## Which share of S replaced by Se gives TaS2 (single layer) the work function we want?

For TaS2 (single layer), the aim is a work function of 5.904 eV, within 0.020 eV. The question is what share of S replaced by Se gets there, and PBEsol calculations in SIESTA answer it. The search is confined to 0, 16.7, 50, 83.3 and 100 %, as these are the only settings at which runs can be made.

The search opens at 100 %, with a result of 5.539 eV. With the first run at a limit of the range and its value too low, the remaining candidates all lie on one side. Trying 50 % next gives 5.689 eV. Heading the right way but not yet there, the next calculation goes on to 16.7 %. It returns 5.845 eV. By a linear estimate from the last two runs, the target lies near 4 %. The run at 0 %, the nearest setting available, gives 5.953 eV. Here the search comes up empty. Results for the neighbouring settings 0 % and 16.7 % enclose the target of 5.904 eV, but both miss the tolerance. Closest is 0 %, at 5.953 eV, and a straight line between the two results meets the target near 8 %.